# Search among crystals that contain aluminium by volume per atom

A volume per atom of 21.52 Å³, within 0.70 Å³, is the target for a search among 11 crystals that contain aluminium. Each candidate is calculated in turn with r2SCAN+D3(BJ) in VASP. For every candidate, the mean atomic mass is available in advance, as listed here.

| candidate | structure | mean atomic mass (u) |
|---|---|---|
| AlSb | Pa-3 | 74 |
| AlGa2Tl3TeSe5 | Cm | 109 |
| LiAlO2 | R-3m | 16 |
| AlB2As3 | P-3m1 | 46 |
| Al4TeSe2S | P3m1 | 53 |
| Al7GaTe3Se3S2 | Pm | 59 |
| AlBN2 | P-4m2 | 16 |
| AlInAs2 | P-4m2 | 73 |
| AlH2N | P3m1 | 11 |
| Al2GaP3 | P3m1 | 36 |
| MgAl2O4 | spinel | 20 |

Among crystals that contain aluminium, a higher mean atomic mass has mostly gone with a larger volume per atom in earlier results. The choice of candidate is guided by this.

A value of 16.59 Å³ is calculated for the first candidate, AlB2As3. A higher mean atomic mass is sought because the last value is too low. The candidate Al7GaTe3Se3S2 (59 u) is taken and gives 26.31 Å³. A straight-line estimate through the last two results gives a mean atomic mass of about 53 u. The nearest remaining candidate, Al4TeSe2S at 53 u, yields 25.54 Å³. No crystal was found. The mean atomic mass sought was narrowed to the range from 46 u to 53 u by the results and the guiding rule, and no untried candidate falls within it. The closest value, 25.54 Å³, was recorded for Al4TeSe2S.